## Determination of the biaxial strain in the (0001) plane at which Y2O3 (P-3m1) attains a specified band gap

Calculations with PBE in ABINIT 10.8.3 are used to establish the biaxial strain in the (0001) plane that gives Y2O3 (P-3m1) a band gap of 4.105 eV, to within 0.005 eV. Runs are limited to the following settings: -0.5, 0, +0.5 and +1 %.

At 0 %, a value of 4.174 eV is obtained.

This is too high. Since one run does not show which direction to take, a second run is made at +1 %, giving 4.106 eV.

The result agrees with the target, 4.105 eV, to within the tolerance. The search is therefore stopped.